Adjusting pressure to reach a chosen volume per atom for LuWAs3 (R-3c)

The question is at what pressure the volume per atom of LuWAs3 (R-3c) reaches 20.095 Å³, to within 0.070 Å³. It is answered by calculations with PET-OMAD-S in UPET. Only 0, 2, 4 and 8 GPa are on offer as run settings.

First run at 0 GPa: 20.455 Å³.

Current result too high. Physically, pressure lowers the volume per atom. That points towards 4 GPa, which returns 19.723 Å³.

By a linear estimate the target sits at about 2.0 GPa, so the next run is at the nearest available setting, 2 GPa. Result: 20.105 Å³.

This meets the target of 20.095 Å³ to within the tolerance, and the search ends.